Among 11 sheets that contain chlorine, a crystal with an electron affinity of 5.50 eV, within 0.20 eV, is sought. Each candidate is calculated in turn with r2SCAN using VASP 6.6.1. All structures were relaxed with PBE+D3(BJ) before these calculations. For each candidate, the band gap from previous calculations is given in the table below.

| candidate | form | band gap (eV) |
|---|---|---|
| CdCl2 | 4 layers | 4.3 |
| ZrTiN2Cl2 | 2 layers | 1.4 |
| AlClO | 3 layers | 6.7 |
| VCl3 | single layer | 0.6 |
| MnPbI2Cl2 | 2 layers | 2.9 |
| LiGaCl4 | 3 layers | 3.8 |
| ZrNCl | 2 layers | 2.1 |
| MgCdCl4 | 2 layers | 4.8 |
| MgCl2 | 2 layers | 6.8 |
| NaBiCl4 | 2 layers | 3.1 |
| VClO | single layer | 0.2 |

Earlier results for sheets that contain chlorine show that a larger band gap mostly comes with a smaller electron affinity. This trend guides the choice of candidates. The calculation for MnPbI2Cl2, chosen first, gives an electron affinity of 3.54 eV. This is below the target, so the next candidate has a smaller band gap: VCl3, with a band gap of 0.6 eV. It gives 5.99 eV. A straight line through the last two results puts the target at a band gap of about 1.1 eV. Of the remaining candidates, ZrTiN2Cl2 comes nearest (1.4 eV) and gives 5.55 eV. This crystal therefore meets the criterion, and the search stops after three runs.